Among 13 crystals that contain cobalt, the aim is to find one with a volume per atom of 12.121 Å³, within 0.300 Å³, by calculating the volume per atom with PBE in VASP for one candidate after another. Listed below is the mean atomic mass of every candidate, which is known in advance.

| candidate | structure | mean atomic mass (u) |
|---|---|---|
| FeCo2Ni2Ru | Pm | 65.36 |
| Y12Co5Bi | Immm | 87.25 |
| TbCoIrGe2 | P4/nmm | 111.07 |
| MgCo3C | Pm-3m | 42.62 |
| Al3Co3CuPt | P4mm | 64.55 |
| TmGaCo | Pnma | 99.20 |
| LiCo6N4 | P-6m2 | 37.87 |
| Co3W2P | P6_3/mmc | 95.91 |
| Fe2Co2Pt3 | I4mm | 116.40 |
| Ba3Co8B6 | Fmmm | 55.78 |
| MnFe2Co2 | Fmmm | 56.90 |
| Lu4Co2Ni11B4 | Cmmm | 71.74 |
| CoNiPCl | P3m1 | 46.01 |

Among crystals that contain cobalt, a higher mean atomic mass has mostly gone with a larger volume per atom in earlier results, and this guides the search. The first candidate is LiCo6N4, and its volume per atom comes out as 8.494 Å³. With the result below the target, Al3Co3CuPt is chosen for its higher mean atomic mass of 64.55 u. It gives 12.214 Å³. Since this is within the tolerance of the target value, this crystal is the one that was looked for, found after two runs.